# Dependence of the minimum direct gap of Tl2ICl (Amm2) on biaxial strain in the (001) plane

Calculations with optB88-vdW in SIESTA are used to find the biaxial strain in the (001) plane at which Tl2ICl (Amm2) has a minimum direct gap of 1.428 eV, within 0.007 eV. The available settings are limited to -2.4, -1.6, -0.8 and 0 %.

The first run, at 0 %, gives 1.575 eV. -0.8 % was chosen next and gave 1.491 eV. It was selected because the first run, made at an extreme setting, gave a value that was too high, which leaves only the settings on one side. A linear estimate from the last two runs places the target at about -1.40 %. The run is made at -1.6 %, the nearest available setting, and gives 1.479 eV. The direction of the last step was correct, though not sufficient. At -2.4 %, further along, 1.428 eV is obtained. With this, 1.428 eV is reached within the tolerance, and no further setting is tried.

The table below lists every run described above, in the order performed.

\begin{tabular}{lr}
\hline
strain (\%) & minimum direct gap (eV) \\
\hline
0 & 1.575 \\
-0.8 & 1.491 \\
-1.6 & 1.479 \\
-2.4 & 1.428 \\
\hline
\end{tabular}